Determination of the biaxial strain in the (0001) plane at which MoP (WC type) attains a prescribed density of states near the Fermi level

The following question is considered: at which biaxial strain in the (0001) plane is a density of states near the Fermi level of 0.374 states/eV per atom obtained for MoP (WC type), within 0.005 states/eV per atom? It is answered by calculations with LAK in VASP 6.6.1. Relaxation of the crystal structures had been carried out with PBE before the present calculations were made. The settings open to calculation are restricted to -2, -1, 0, +1 and +2 %.

The search is begun at −1 %, where 0.343 states/eV per atom is obtained. This value is too low. Since a single run does not show in which direction to proceed, a second run is made at +1 %. It gives 0.386 states/eV per atom. A straight line drawn through the last two points meets the target at about +0.4 %. The next run is carried out at the nearest available setting, 0 %, with the result 0.363 states/eV per atom. The search ends without a setting that satisfies the tolerance. The target of 0.374 states/eV per atom is enclosed by the results for 0 % and +1 %, two neighbouring settings, and the smaller deviation is found at 0 %, where the value is 0.363 states/eV per atom. Linear interpolation places the target at about +0.5 %.